Target: a volume per atom of 11.9 Å³ for LiV4BiO12 (P-1), within 0.1 Å³. Variable: pressure. Method: CHGNet 0.3.0+D3(BJ) in the chgnet package. The settings at which a run can be performed are 0, 2.5, 5, 7.5 and 10 GPa, and no intermediate values are available.

The first run, at 10 GPa, gives 10.5 Å³. With the result too low, the search turns to the side indicated by physics: pressure lowers the volume per atom. Accordingly, 5 GPa is run next and returns 11.0 Å³. The last step moved the value in the right direction but not far enough. The next run goes further, to 2.5 GPa, and gives 11.4 Å³. A straight line through the two latest results gives about -0.6 GPa. The nearest setting that can be used is 0 GPa. It gives 11.9 Å³. The value is within the tolerance. The search ends.

All runs are collected in the following table in chronological order.

| pressure (GPa) | volume per atom (Å³) |
|---|---|
| 10 | 10.5 |
| 5 | 11.0 |
| 2.5 | 11.4 |
| 0 | 11.9 |